Using PBE in SIESTA, we seek the biaxial strain in the (0001) plane for which the density of K2Zn2CO (P-6m2) comes to 3.41 g/cm³, allowing a tolerance of 0.01 g/cm³. Runs were possible at -1, 0, +1 and +2 % and at no other settings, which limits the question to these points.

The search opens with a run at 0 %, which gives 3.49 g/cm³. The value so far was too high. Because stretching a crystal usually lowers its density, the next run used +2 %, which gave 3.41 g/cm³. The result falls within the tolerance, which ends the search after two runs.